The question is which share of Ni replaced by Cu gives Ni (fcc) a shear modulus of 83 GPa, within a tolerance of 2 GPa. Each step is a calculation with MEAM, carried out in LAMMPS 22 Jul 2025. Because runs can only be performed at 0, 25, 50, 75 and 100 %, the question comes down to choosing among these settings.

A first calculation at 100 % yields 52 GPa. Since the opening run was already at an extreme setting and fell short, the search could only move in one direction from there. It turned next to 50 %, which yields 71 GPa. On a linear estimate, the target lies at about 18 %. The nearest setting that can be used is 25 %, and it gives 82 GPa. That falls inside the tolerance, which brings the search to a close.

For reference, all of these runs are collected here in the sequence in which they were made.

| share replaced (%) | shear modulus (GPa) |
|---|---|
| 100 | 52 |
| 50 | 71 |
| 25 | 82 |